**Adjusting biaxial strain in the (010) plane to reach a set strain normal to the plane for TiTa2NbC4 (Cm)**

PBEsol calculations in GPAW are used to find at which biaxial strain in the (010) plane the strain normal to the plane of TiTa2NbC4 (Cm) equals 1.851 %, within 0.200 %. The accessible settings are limited to -3, -1.5, +1.5 and +3 %, and no intermediate values can be run.

The first run, at +3 %, gives -1.573 %.

So far the result is too low, and a crystal that is stretched in a plane usually gets thinner across it. This points to -1.5 % as the next setting, which yields 0.917 %.

A straight line through the last two runs reaches the target at about -3.2 %. The nearest available setting is -3 %, which gives 1.906 %.

That result lies within the tolerance, so the search stops here after three runs.